The question is which of 10 crystals of three elements reaches a refractive index of 2.512, with a tolerance of 0.040. PBEsol calculations in the unnamed code test one candidate at a time. Earlier calculations give the band gap of each candidate, as listed below.

```
candidate  structure  band gap (eV)
Sc3Al5N8          Pm           3.20
Al4GaN5          I-4           3.25
Al5GaAs6        Pmm2           1.32
Cs2PdC2        P-3m1           1.62
Ca5Br8Cl2       P4/n           4.23
NbCu3S4        P-43m           1.64
AlGa4P5        I-4m2           1.44
Ba2GeO4       I4/mmm           2.50
Ge2SeS3           C2           1.97
LuSbO4        I4_1/a           2.23
```

Among crystals of three elements, a larger band gap mostly goes with a lower refractive index, according to earlier results. The choice of candidate follows this. The first calculation, for NbCu3S4, gives 2.609. The result is too high. Next is Ge2SeS3, whose band gap is larger at 1.97 eV, and it gives 2.565. The last two results, joined by a straight line, suggest a band gap of about 2.37 eV. Among the remaining crystals, Ba2GeO4 at 2.50 eV is closest. It gives 2.137. A straight line through the last two results puts the target at a band gap of about 2.04 eV. Of those left, LuSbO4 comes nearest (2.23 eV), and it gives 2.195. Going by the results so far and the rule that guided the search, the wanted crystal should have a band gap between 1.97 eV and 2.23 eV. None of the untried candidates lies in that range, so the search ends here. The closest result came from Ge2SeS3, with 2.565.